Target: a surface energy of 2.328 J/m², within 0.100 J/m², among 12 films that contain tantalum. Candidates are run one by one with PBEsol in VASP. Candidates and their mean nearest-neighbour distance, known from earlier calculations:

| candidate | crystal structure | film | mean nearest-neighbour distance (Å) |
|---|---|---|---|
| Ta2MoCN2(010) | Amm2 | 9.1 Å | 2.0179 |
| LiTaO3(11-20) | R3c | 7.7 Å | 1.9048 |
| YTaO4(100) | P2_1 | 15.3 Å | 2.0117 |
| TaNbC2(110) | P4/mmm | 4.5 Å | 2.1311 |
| MgTaNbO6(100) | P-42_1m | 9.5 Å | 1.9109 |
| TaMoN2(11-20) | P3m1 | 4.6 Å | 1.9857 |
| TiTaCoRu(110) | P4mm | 6.4 Å | 2.5514 |
| TaAg(001) | P4/nmm | 18.1 Å | 2.7773 |
| TiTaAl4(010) | Amm2 | 3.9 Å | 2.7319 |
| TaAsO(010) | P2_1/c | 8.4 Å | 2.1538 |
| TaNbMo2(110) | Heusler | 6.8 Å | 2.7277 |
| ZrTa2C3(001) | I4/mmm | 20.3 Å | 2.1997 |

Among films that contain tantalum, a larger mean nearest-neighbour distance has mostly gone with a higher surface energy in earlier results, and the choice follows this. Calculated first, TaMoN2(11-20) has a surface energy of 1.457 J/m². To bring the value up, ZrTa2C3(001) follows, whose mean nearest-neighbour distance of 2.1997 Å is larger. Result: 1.864 J/m². The result falls short, so the search moves to a larger mean nearest-neighbour distance: TiTaCoRu(110) (2.5514 Å) yields 2.362 J/m². With this result the search is complete: this crystal meets 2.328 J/m².